## The minimum direct gap of crystals of space group P3m1: a search for a set value

Which of 9 crystals of space group P3m1 has a minimum direct gap of 3.22 eV, within 0.08 eV? We calculate the minimum direct gap for one candidate at a time, with PBE in VASP.

For each candidate we already know the mean atomic mass:

| candidate | mean atomic mass (u) |
|---|---|
| CaZnSe2 | 65.85 |
| Cd8SeS7 | 75.17 |
| Na3BiSbCl9 | 51.34 |
| LuScBi2O6 | 73.39 |
| MgZn5Cd2Te8 | 99.80 |
| GaAl3N4 | 25.84 |
| ZnSn2S3 | 66.50 |
| Al5GaIn2N8 | 34.15 |
| Zn3Hg3Pb2S8 | 91.80 |

Among crystals of space group P3m1, a higher mean atomic mass mostly goes with a smaller minimum direct gap. Earlier results show this. It guides our choice.

We begin with Zn3Hg3Pb2S8 and obtain 0.15 eV. The result is too low. A crystal with a lower mean atomic mass should help. We choose GaAl3N4, at 25.84 u, and get 3.18 eV. This is the crystal we want. It took two runs to find it.